The aim is the strain along [010] under uniaxial stress that brings the band gap of SrSn2PbO6 (Amm2) to 1.122 eV, within 0.006 eV. Calculations with PBE+D3(BJ) in CP2K 2026.2 answer this. Before the calculations, each structure was relaxed with PBE. Calculations are available only at -1.5, 0, +1.5 and +3 %.

At 0 %, the first run yields 1.164 eV. The result is above the target. To find the direction, a second run is made at −1.5 %, which gives 1.205 eV.

A linear estimate from the last two runs puts the target at about +1.5 %. The nearest setting available is +1.5 %, which gives 1.124 eV. The target of 1.122 eV is thus met within tolerance, after three runs.